The aim is to find the thickness of a film with (001) faces that gives TiW (P2_1/m) a density of states near the Fermi level of 1.28 states/eV per atom, within 0.02 states/eV per atom. This is worked out with a series of calculations using PBEsol in the unnamed code. Results can be obtained for 5.1, 10.3, 15.4 and 20.5 Å and nothing in between.

To begin with, a run at 5.1 Å gives 1.95 states/eV per atom. The opening run sat at one end of the range of settings, and its value was too high. With only one direction left to explore, we move to 15.4 Å, which produces 1.34 states/eV per atom. That was a step the right way, but not a big enough one. At 20.5 Å, further along, the result is 1.28 states/eV per atom. This meets the target of 1.28 states/eV per atom within the tolerance, so no further runs are needed. In all, the search took three runs.